Here the search runs over 11 single layers: the aim is a net spin moment per atom of 0.126 μB, within 0.030 μB, and each candidate is calculated on its own with r2SCAN in VASP. Each structure had first been relaxed with PBEsol, a separate method from that used for the calculations themselves. Earlier calculations already give the density of states near the Fermi level of each candidate, as the table below shows.

```json
[
  {"candidate": "Cd2FeO6", "DOS within 0.2 eV of the Fermi level (states/eV per atom)": 0.40},
  {"candidate": "CrTe2", "DOS within 0.2 eV of the Fermi level (states/eV per atom)": 0.39},
  {"candidate": "MnFeP2S6", "DOS within 0.2 eV of the Fermi level (states/eV per atom)": 0.42},
  {"candidate": "TaCrS4", "DOS within 0.2 eV of the Fermi level (states/eV per atom)": 0.21},
  {"candidate": "Mo3Se2S4", "DOS within 0.2 eV of the Fermi level (states/eV per atom)": 0.22},
  {"candidate": "TaCrSe4", "DOS within 0.2 eV of the Fermi level (states/eV per atom)": 0.21},
  {"candidate": "Mn2FeO6", "DOS within 0.2 eV of the Fermi level (states/eV per atom)": 0.59},
  {"candidate": "MnFeP2Se6", "DOS within 0.2 eV of the Fermi level (states/eV per atom)": 0.48},
  {"candidate": "TaCrTe4", "DOS within 0.2 eV of the Fermi level (states/eV per atom)": 0.22},
  {"candidate": "VSn2S6", "DOS within 0.2 eV of the Fermi level (states/eV per atom)": 0.10},
  {"candidate": "HfTiMoS6", "DOS within 0.2 eV of the Fermi level (states/eV per atom)": 0.29}
]
```

Earlier results for single layers show that those with a higher density of states near the Fermi level mostly have a larger net spin moment per atom as well, which helps to guide the choice. The search opens with TaCrS4, and the result is 0.490 μB. Too high, so we turn to a lower density of states near the Fermi level, choosing VSn2S6 (0.10 states/eV per atom), which gives 0.111 μB. With that result, the search has found its crystal, after two runs.